I looked for the share of Mg replaced by Zn at which the lattice parameter b of Mg4Te2SeS (Pm) hits 4.0950 Å (tolerance 0.0100 Å), using PBEsol in VASP. Runs are only available at 0, 25, 50, 75 and 100 %.

I started at 75 % and got 4.1214 Å.

Too high, but one run can't show which way to move. A second run at 25 %: 4.2385 Å.

Wrong direction, so next is 100 % on the other side: 4.0896 Å.

So the answer is 100 %, giving 4.0896 Å for a target of 4.0950 Å, found in three runs.

For reference, here are all the runs in the order they were made.

| share replaced (%) | b (Å) |
|---|---|
| 75 | 4.1214 |
| 25 | 4.2385 |
| 100 | 4.0896 |